## Finding the thickness of a hydrogen-capped film with (11-20) faces that gives Si3Sn (P3m1) a chosen ionisation energy

We look for the thickness of a hydrogen-capped film with (11-20) faces that brings the ionisation energy of Si3Sn (P3m1) to 5.41 eV, within 0.05 eV, using PBE calculations in SIESTA. Relaxation of the structures was done first, with r2SCAN. Runs are possible only at the following settings: 4, 6, 8 and 10 Å.

The first run, at 10 Å, gives 4.51 eV. An extreme setting was tried first, and its value is too low. The search therefore moves to the remaining side, starting with 6 Å, which yields 5.06 eV. Since the last step fell short, the search goes on to 4 Å, which gives 5.44 eV. The result is close enough to 5.41 eV, and the search is complete after three runs.